**Tuning the density of Cd4Te2SeS (Pm) by biaxial strain in the (001) plane**

At which biaxial strain in the (001) plane does the density of Cd4Te2SeS (Pm) come to 5.22 g/cm³, within 0.01 g/cm³? Calculations with PET-OMat-S in UPET are used to answer this. Only the following settings can be computed: -2.4, -1.2, 0, +1.2 and +2.4 %.

A first run at −2.4 % yields 5.42 g/cm³.

The value so far is too high. Since stretching a crystal usually lowers its density, the next setting is 0 %, which gives 5.29 g/cm³.

A linear estimate based on the last two runs gives roughly +1.3 %. The next run uses +1.2 %, nearest to that, and yields 5.22 g/cm³.

The value falls inside the tolerance, which ends the search.